The aim was to find the share of P replaced by As that brings the Debye temperature of MgP4 (P2_1/c) to 344.4 K, within 8.0 K. The calculations used PBEsol in VASP 6.6.1. The accessible settings are restricted to 12.5, 50, 75 and 100 %.

We started at 12.5 % and obtained 430.3 K. Starting at the limit of the range, the first run gave too high a value. The remaining settings all lie on one side of it. Of these, 75 % comes next. Its run gives 305.0 K.

From the last two runs, a linear estimate puts the target at about 55 %. The run at the nearest setting, 50 %, yielded 342.8 K. This meets the tolerance. In total, the search required three runs.

A complete record of the runs, in the order in which they were made, is given in the table below.

| share replaced (%) | elastic Debye temperature (K) |
|---|---|
| 12.5 | 430.3 |
| 75 | 305.0 |
| 50 | 342.8 |